Here I try to find, out of 11 crystals of space group P-3m1, one whose maximum atomic spin moment is 2.5 μB within 0.2 μB. Each candidate is calculated separately with PBE in VASP. The table gives the volume per atom of each candidate, taken from earlier calculations.

```
candidate   volume per atom (Å³)
Zn4Fe2SiGe                  14.7
Ga3Ni9Mo2                   13.6
Mn2ZnTe3                    24.0
Al5CoAg2                    15.7
V2Al3Ag9                    18.8
V6BC3                       10.4
V2Pd2RhSn                   15.8
TiSn                        24.4
ZrNbFe4                     13.8
MnFe3Co2                    11.5
MnTl2CoCl6                  26.3
```

In earlier results for crystals of space group P-3m1, the maximum atomic spin moment mostly rises with the volume per atom, so a larger volume per atom points to a larger maximum atomic spin moment. I picked candidates on that basis.

I start with Mn2ZnTe3, whose maximum atomic spin moment comes out at 4.1 μB. To bring the value down, I pick V2Al3Ag9, with a smaller volume per atom (18.8 Å³), and get 2.4 μB. This is the crystal I was looking for.